We want the biaxial strain in the (001) plane at which Fe3O4 (Fd-3m) has a strain normal to the plane of 2.89 %, give or take 0.30 %. I used PBE in VASP to find it. Any run would have to use one of -2.4, -1.2, +1.2 and +2.4 %.

I started at -1.2 %. That gives 1.58 %. Right now the value is too low. Since a crystal that is stretched in a plane usually gets thinner across it, I moved to -2.4 %. The value there is 3.05 %. This one is within the tolerance. The search is finished. For exactly 2.89 %, interpolation between the runs gives about -2.27 %.